The aim was to find the biaxial strain in the (11-20) plane for which the mean nearest-neighbour distance of Mg2ZnO3 (P-3m1) equals 2.0943 Å within 0.0010 Å. All runs used rigid-ion Morse in LAMMPS. Calculations are available only at the following settings: -1, -0.5, 0, +0.5 and +1 %.

At 0 %, the calculation gives 2.1045 Å. It is known that stretching a crystal usually moves its atoms apart. As the value so far was too high, the search moved to -0.5 %, where the result was 2.0938 Å.

The result is within the tolerance, so no further runs were required. Interpolation between the calculated points places the exact value of 2.0943 Å near -0.477 %.